Using PBE in the unnamed code, we searched for the strain along [100] under uniaxial stress that brings the uniaxial stress of MnFeCo2Ni4 (Pmm2) to -2.43 GPa, with a tolerance of 0.30 GPa. Our runs are restricted to -2, -1, +1 and +2 %, which means any answer must come from among these points.

The first run, at -1 %, gave -1.34 GPa. The value obtained so far was too high, and since more stretching needs more tensile stress, the search moved to -2 %, which gave -2.53 GPa. Since this is within the tolerance, the search was complete.